The aim is to find the biaxial strain in the (0001) plane at which Al4C3 (R-3m) has a lattice thermal conductivity at 300 K of 29.67 W/(m K), to within 0.40 W/(m K). Each run uses PET-OMat-S in UPET. Only the settings -2.4, -1.6, -0.8 and 0 % can be computed.

Run one is made at -1.6 % and gives 27.74 W/(m K). The value is below the target, but the direction of change is not yet known. At -2.4 %, a second run gives 29.85 W/(m K). With the target at 29.67 W/(m K), the result falls within the tolerance. The search therefore stops.